We searched 9 sheets that contain sulfur for a crystal whose interlayer binding energy equals 0.334 J/m² to within 0.004 J/m², calculating one candidate at a time with PET-MAD-S 1.6+D3(BJ) in UPET 0.3.1. Earlier calculations had given the layer spacing of every candidate. These values are collected in the following table.

\begin{tabular}{lrr}
\hline
candidate & form & layer spacing (Å) \\
\hline
BiSbS3 & parallel, S over Bi & 9.33 \\
GaSbSe2S & parallel, Se over Se & 9.14 \\
HfSeS & parallel, S over Se & 6.60 \\
SnSeS & turned 180°, Se over Sn & 6.08 \\
In2SeS & parallel, Se over a hollow & 8.24 \\
PtS2 & parallel, S over S & 6.06 \\
GaInS2 & turned 180°, S over Ga & 7.97 \\
ZrSeS & turned 180°, S over S & 6.07 \\
GaInSeS & parallel, S over a hollow & 8.06 \\
\hline
\end{tabular}

For sheets that contain sulfur, previous results indicated that a larger layer spacing was mostly accompanied by a higher interlayer binding energy. This trend was used to choose the next candidate.

The initial candidate, In2SeS, gave an interlayer binding energy of 0.296 J/m². As the last result was too low, the search moved to a larger layer spacing and took BiSbS3 (9.33 Å), giving 0.334 J/m². This crystal met the requirement, and the search ended after two runs.